The question here is which biaxial strain in the (010) plane brings the minimum direct gap of Ca3MgF8 (Cmmm) to 6.65 eV within 0.02 eV, and we address it with PBE in GPAW. Only the settings -3, -2, -1 and 0 % were available for the calculations, and any answer must be drawn from them.

We begin at 0 %, which yields 6.53 eV. With the first run at a limit of the range and its value too low, the search could move in one direction only. It turned next to -2 %, and the result was 6.77 eV. A straight line through the last two runs reaches the target at about -1.0 %. The nearest available setting is -1 %, which gives 6.65 eV. This meets the target of 6.65 eV within the tolerance, and the search stops.